# Picking a crystal with a set transverse speed of sound from crystals that contain scandium

To find a crystal among 12 crystals that contain scandium with a transverse speed of sound of 6.2 km/s (within 0.1 km/s), I calculated candidates one at a time using PET-OMAD-S in UPET 0.3.1. The table below lists the volume per atom of each candidate, as known from earlier calculations.

| candidate | structure | volume per atom (Å³) |
|---|---|---|
| Sc3CuAu2Si3 | Amm2 | 16.3 |
| Sc4SN3 | Pm-3m | 12.6 |
| ScGaInN3 | P-3m1 | 11.0 |
| MgScGe | P6_3/mmc | 18.5 |
| Y2ScAlN4 | R-3m | 12.0 |
| Sc3In | Cu3Au type | 22.1 |
| Sc4InN5 | I4/m | 11.4 |
| Y3ScPt4Sb4 | P-43m | 22.7 |
| Sc4Ag3Rh | Im-3m | 18.4 |
| ScAl2In2N5 | I-4m2 | 13.1 |
| Sc3InO | Pm-3m | 16.9 |
| ScNbB4 | P6/mmm | 9.3 |

For crystals that contain scandium, earlier results suggest that a larger volume per atom usually comes with a lower transverse speed of sound, so the choice follows that trend. I began with Y3ScPt4Sb4 and got a transverse speed of sound of 2.3 km/s. Since the result is below the target, I picked ScNbB4, with a smaller volume per atom of 9.3 Å³, and got 6.2 km/s. Close enough: this is the crystal that was wanted.